The aim was to identify which of 10 crystals of space group R3m that contain sulfur had a minimum direct gap of 2.9 eV within 0.1 eV. Candidates were calculated one after the other with r2SCAN+D3(BJ) in GPAW 26.7.0. The mean nearest-neighbour distance of each candidate, known from earlier calculations, is listed below.

| candidate | mean nearest-neighbour distance (Å) |
|---|---|
| TiSeS | 2.477 |
| ZrSeS | 2.621 |
| SnSeS | 2.672 |
| In2SeS | 2.580 |
| Ga2SeS | 2.398 |
| WS2 | 2.404 |
| CdSnS2 | 2.534 |
| WSeS | 2.448 |
| Al2SeS | 2.377 |
| GaInSeS | 2.491 |

Candidates were chosen according to earlier findings for crystals of space group R3m that contain sulfur, in which a larger mean nearest-neighbour distance mostly accompanied a smaller minimum direct gap.

We began with ZrSeS, which gave 1.2 eV. The value lay below the target, and the search moved to a smaller mean nearest-neighbour distance. The candidate Al2SeS, with a mean nearest-neighbour distance of 2.377 Å, gave 2.9 eV. The search among crystals ended here, as this candidate matched the target within the tolerance.